Search among 8 crystals that contain rubidium for a lattice thermal conductivity at 300 K of 1.50 W/(m K), within 0.09 W/(m K). Method: PET-OMAD-S in UPET 0.3.1, one candidate per run. Transverse speed of sound from earlier calculations, by candidate:

| candidate | transverse speed of sound (km/s) |
|---|---|
| RbScS2 | 3.0 |
| RbLuTe2 | 1.6 |
| RbLuSe2 | 2.0 |
| RbLuS2 | 2.1 |
| RbBiS2 | 2.1 |
| RbTlO2 | 1.9 |
| RbYS2 | 2.7 |
| RbLaSe2 | 1.9 |

Guide for the choice: in earlier results on crystals that contain rubidium, those with a higher transverse speed of sound mostly had a higher lattice thermal conductivity at 300 K.

1. The first candidate is RbLuSe2, with a lattice thermal conductivity at 300 K of 2.92 W/(m K).
2. Too high. Next is RbLuTe2, with the lower transverse speed of sound of 1.6 km/s, giving 1.56 W/(m K).

This is the crystal that was sought. The search ends.